A crystal of required Young's modulus, sought among crystals that contain lead

Candidates are drawn from 9 crystals that contain lead, and for each in turn the Young's modulus is calculated with r2SCAN+rVV10 in the unnamed plane-wave code. The aim is a value of 35.39 GPa, within 8.00 GPa.

Values of the volume per atom from earlier calculations are given for each candidate in the table below.

| candidate | structure | volume per atom (Å³) |
|---|---|---|
| PbTiO3 | cubic perovskite | 12.084 |
| CdPbS2 | P4/mmm | 23.161 |
| Sn3PbTe4 | Pm-3m | 32.361 |
| PbSeO3 | P2_1/m | 15.540 |
| PbSe | C2/m | 31.766 |
| TiSnPb2O6 | P4mm | 13.084 |
| GePb3Se4 | C2/m | 30.054 |
| PbBr2 | P3m1 | 35.122 |
| ZrTiPb2O6 | P4/mmm | 13.155 |

For crystals that contain lead, earlier calculations indicate that the Young's modulus is mostly lower where the volume per atom is larger. The selection of candidates follows this trend.

1. The first calculation, for CdPbS2, yields 85.45 GPa.
2. The result exceeds the target. The next candidate is therefore GePb3Se4, whose volume per atom is larger at 30.054 Å³, and it yields 31.33 GPa.

This crystal meets the target within the tolerance and is the one sought, found after two runs.